### A search among crystals that contain germanium for a given elastic constant C11

Among 15 crystals that contain germanium, a crystal with an elastic constant C11 of 61.3 GPa, within 10.0 GPa, is sought. Each candidate is calculated in turn with PET-OMAD-S using UPET.

The table lists the volume per atom of the candidates, as obtained in earlier calculations.

| candidate | structure | volume per atom (Å³) |
|---|---|---|
| Si3GeSnC3 | P3m1 | 13.911 |
| Ge2SnC | P-6m2 | 19.178 |
| CsGeI3 | cubic perovskite | 39.663 |
| MgGeN2 | R3m | 11.977 |
| CdGeAsP | R3m | 24.181 |
| CdGeSbP | R3m | 26.593 |
| Ge4TeSe3 | R3m | 23.506 |
| Ca2LiGe | F-43m | 22.923 |
| Ir6Si2Ge | P-6 | 14.055 |
| Mo3Ge | Pm-3n | 14.755 |
| MgGeSe3 | R-3 | 22.162 |
| Ga13Ge2 | R-3m | 23.315 |
| SrCuPdGe2 | I-4m2 | 18.729 |
| Ta3Nb3Ge2 | R32 | 16.691 |
| Ta3Ge | Pm-3n | 16.708 |

In earlier results for crystals that contain germanium, the elastic constant C11 is mostly lower when the volume per atom is larger. This relation is used to select the next candidate.

1. The search starts with MgGeN2, which gives 249.4 GPa.
2. This is above the target, so the next candidate has a larger volume per atom: MgGeSe3, with a volume per atom of 22.162 Å³. It gives 103.3 GPa.
3. From a straight line through the last two results, the target corresponds to a volume per atom of about 25.090 Å³. The nearest candidate left is CdGeAsP, with 24.181 Å³. It gives 56.5 GPa.

This lies inside the tolerance, which identifies this crystal as the one sought.